Finding a crystal with the wanted effective hole mass among crystals that contain phosphorus

Among 12 crystals that contain phosphorus, we want one whose effective hole mass comes to 0.293 mₑ, within 0.008 mₑ. Calculations run one candidate at a time with PBE+D3 in GPAW 26.7.0. All calculations start from structures relaxed with PBE.

From earlier calculations, the band gap is already known for every candidate:

| candidate | band gap (eV) |
|---|---|
| Ga2AsP (P-4m2) | 0.9 |
| MgSiP2 (I-42d) | 1.4 |
| Al2AsP (P-4m2) | 1.5 |
| Ga3InP4 (Pm) | 0.9 |
| Al3Ga2As2P3 (Cm) | 1.5 |
| AlGa3In2As3P3 (P1) | 0.7 |
| Al2AsP (Pm) | 1.3 |
| AlGa3In2As5P (P1) | 0.3 |
| LiPSe2 (Cc) | 0.9 |
| AlGa3In2P6 (C2) | 1.4 |
| AlGa3In2AsP5 (P1) | 1.1 |
| AlGaIn6P8 (P1) | 0.8 |

Earlier results for crystals that contain phosphorus show that those with a larger band gap mostly have a larger effective hole mass, which helps choose where to look next.

We start with Ga3InP4, which gives an effective hole mass of 0.222 mₑ. That is too low, so a crystal with a larger band gap is next: AlGa3In2AsP5, whose band gap is 1.1 eV. It gives 0.184 mₑ. The step to AlGa3In2AsP5 went against expectations and away from the target. The band gap alone does not decide the outcome, and we continue from here. We fell short, so next comes MgSiP2, whose band gap of 1.4 eV is larger. Its result is 0.331 mₑ. A linear estimate based on the last two results gives a band gap of roughly 1.3 eV. Among those left, Al2AsP (Pm) is closest at 1.3 eV. Its result is 0.286 mₑ. This crystal meets the requirement, which finishes the search after four runs.